### SiGeO4 (Fmmm): finding the pressure that gives a target volume per atom

To find the pressure at which SiGeO4 (Fmmm) has a volume per atom of 17.7 Å³, within 0.1 Å³, a series of PBEsol calculations was run in Quantum ESPRESSO. Runs can be performed at 0, 4, 8, 12 and 16 GPa, and at no settings in between.

At 0 GPa, the first calculation gives a value of 19.5 Å³. At this point the result is too high. It is known that pressure lowers the volume per atom. This points the search toward 4 GPa, where the value is 18.8 Å³.

According to a straight line through the previous two runs, the target lies at about 10.3 GPa. At 12 GPa, the setting closest to this, the calculation gives 17.7 Å³. The result lies within the tolerance, and the search is complete after three runs.